### Finding the shear strain between [1-100] and [11-20] at which GaInP2 (P3m1) reaches a target minimum direct gap

The question is at which shear strain between [1-100] and [11-20] the minimum direct gap of GaInP2 (P3m1) reaches 0.96 eV, within 0.01 eV. We answer it with r2SCAN calculations in GPAW 26.7.0. The settings we can actually compute are 0, +1.8, +3.6 and +5.4 %, and no others.

At 0 % the result is 1.02 eV. The first run used an end of the available range and gave a value above the target. Only settings on one side remain, so +3.6 % is run next. It gives 0.90 eV. The linear estimate from the last two runs is about +1.8 %. The nearest setting we can use is +1.8 %: 0.96 eV. That is inside the tolerance. No further runs are needed.